Target: a mean nearest-neighbour distance of 2.4666 Å, within 0.0080 Å. Candidates: 9 crystals of space group Cmmm that contain cobalt. Each is calculated in turn with SevenNet-0, using SevenNet 0.13.0.

The mean atomic mass of each candidate is already known:

```
candidate	mean atomic mass (u)
Mn2Co3Pt	80
CoCu3	62
Co3PtSi8	50
Co3PdSi8	42
Co3NiSi8	38
GaFeCo2	61
Co3IrSi8	49
Fe2CoNi2Pt3	109
Al4Co2PtRu	65
```

In earlier results for crystals of space group Cmmm that contain cobalt, mean atomic masses and mean nearest-neighbour distances mostly rise together. A higher mean atomic mass thus suggests a larger mean nearest-neighbour distance.

For Co3PdSi8, the first candidate, the mean nearest-neighbour distance is 2.3179 Å.

Since the value is too low, the next candidate has a higher mean atomic mass: Al4Co2PtRu, with 65 u. Result: 2.5259 Å.

Drawing a straight line through the last two results gives a mean atomic mass of about 58 u. The closest remaining crystal is GaFeCo2, at 61 u, with 2.4646 Å.

With this result the target 2.4666 Å is met, and this crystal is the answer.